Here we have 11 crystals of space group I4/mmm, and we want the one whose Debye temperature is 372.8 K, give or take 20.0 K. The Debye temperature of each candidate gets calculated with MACE-MPA-0 in MACE, one after the other. From earlier calculations we already know the volume per atom of each candidate:

```
candidate   volume per atom (Å³)
SnPb4Se5                    29.7
CsMn2B2                     19.2
Li2Ta2CdO7                  12.2
Fe2CoNi                     11.5
Pb5Se4S                     29.7
MnFePt6                     15.1
TiAl3                       15.6
K2Na2HCl3                   26.3
La4InTe3                    34.5
ZnSn4Te5                    31.2
VAl3                        14.2
```

Here is what guides the choice: among crystals of space group I4/mmm, a larger volume per atom mostly goes with a lower Debye temperature, going by earlier results.

1. Starting with Pb5Se4S, we get a Debye temperature of 181.2 K.
2. This undershoots. The search turns to CsMn2B2, whose volume per atom is smaller at 19.2 Å³. The result is 293.6 K.
3. Taking a straight line through the last two results, the target lands at a volume per atom near 11.8 Å³, so we try Fe2CoNi, at 11.5 Å³, and get 380.1 K.

That matches 372.8 K, so the search ends here after three runs.